### Selecting from films that contain cadmium by ionisation energy

This entry records a search among 10 films that contain cadmium for one with an ionisation energy of 5.890 eV, within 0.030 eV. Candidates are calculated one after another with PBEsol, using GPAW.

The band gap of each candidate, known from earlier calculations, is listed below.

| candidate | crystal structure | film | band gap (eV) |
|---|---|---|---|
| Cd2HgTe2Se(11-20) | P3m1 | 6.8 Å | 1.184 |
| Cd2SeS(11-20) | R3m | 4.2 Å | 1.981 |
| CdSnP2(11-20) | P3m1 | 4.1 Å | 1.525 |
| ZnCd2SeS2(100) | I-4m2 | 6.1 Å | 1.542 |
| CdBiS2Cl(001) | Pnma | 6.3 Å | 1.057 |
| ZnCd3Se3S(010) | Cm | 8.3 Å | 1.709 |
| BaCdAsF(100) | P4/nmm | 6.6 Å | 0.593 |
| Be2CdHgS4(11-20) | P3m1 | 9.3 Å | 1.596 |
| Sr3Cd2O5(001) | – | 13 Å, Cd at the surface | 0.582 |
| Cd2As2O7(110) | C2/m | 5.5 Å | 2.097 |

Earlier results for films that contain cadmium show that those with a larger band gap mostly have a higher ionisation energy, which guides the choice of candidate.

The first calculation, for ZnCd2SeS2(100), gives an ionisation energy of 5.612 eV. Too low, so Be2CdHgS4(11-20) is chosen next for its larger band gap of 1.596 eV. Its result is 5.621 eV. This is too low, so a crystal with a larger band gap is tried next: ZnCd3Se3S(010), whose band gap is 1.709 eV. It gives 5.876 eV. This is the crystal that matches 5.890 eV, so the search finishes here.